# Minimum direct gap of Si7SnC8 (Cm) as a function of strain along [001] under uniaxial stress

Target: minimum direct gap of Si7SnC8 (Cm) equal to 2.31 eV (tolerance 0.01 eV). Varied: strain along [001] under uniaxial stress. Method: GFN1-xTB, tblite. Input structures: relaxed with PBE. The data set contains runs at -4.5, -3, -1.5 and 0 % and at no other settings.

At 0 %, the first calculation yields 2.48 eV. The search started at an end of the setting range. That run gave a value above the target, so the remaining candidates all lie on one side of it. -3 % is next and gives 2.31 eV. That lies within the tolerance, so no further runs are made.